Which pressure gives Cs2Zn3SeN2 (P6/mmm) a band gap of 1.158 eV, within 0.020 eV? Runs with HSE06@PBE in GPAW 26.7.0 are carried out until this is settled. All structures were first relaxed with PBE, and the calculations were then performed on them. The setup permits calculations at 0, 1.5, 3 and 4.5 GPa, and no other values can be chosen.

The run at 4.5 GPa serves as a starting point and gives 1.412 eV. An initial value above the target, obtained at the limit of the range, left settings on only one side to try. Next was 3 GPa: 1.287 eV. A straight line through the last two runs reaches the target at about 1.5 GPa. The nearest available setting is 1.5 GPa, which gives 1.149 eV. This agrees with the target of 1.158 eV within the tolerance, which concludes the search after three runs.